At which thickness of a film with (110) faces does the minimum direct gap of NbNO (I4_1md) come to 1.746 eV, within 0.010 eV? This is determined with PBE in VASP. Calculations are available for 5.6, 7, 8.4 and 9.7 Å only.

Starting at 7 Å, a value of 1.890 eV is obtained.
As the result is too high and its dependence on the setting is not yet known, 9.7 Å is tried as a second point. It yields 1.677 eV.
Between 7 Å and 9.7 Å the target must be crossed, so 8.4 Å is calculated next and gives 1.747 eV.
With this, the tolerance is satisfied. In total, three runs were made.